The aim here is to find the biaxial strain in the (0001) plane at which GaAlN2 (P3m1) has a band gap of 2.757 eV, within 0.006 eV. The band gap was calculated with PBEsol in VASP 6.6.1. The setting can take only the values -1, -0.5, 0, +0.5 and +1 %, and no other values were available for the calculations.

The search begins at 0 %, with a result of 2.839 eV.

This is too high, and a single run does not show in which direction to move, so a second run was made at +0.5 %. It gives 2.810 eV.

The linear estimate based on the last two runs is about +1.41 %. At +1 %, the nearest setting available, the result is 2.760 eV.

This is within the tolerance, so the search is complete.